Using PBE in VASP 6.6.1, we determine at which biaxial strain in the (0001) plane the volume per atom of SiC (R3m) comes to 10.696 Å³, within 0.050 Å³. The data set covers the settings -2.4, -1.2, 0, +1.2 and +2.4 % and no others.

Run one is made at 0 %. It gives 10.497 Å³. The value so far is too low. Since stretching a crystal usually gives it more volume, the next setting to try is +1.2 %, which gives 10.726 Å³. The value of 10.726 Å³ at +1.2 % meets the target of 10.696 Å³, so the search is complete after two runs.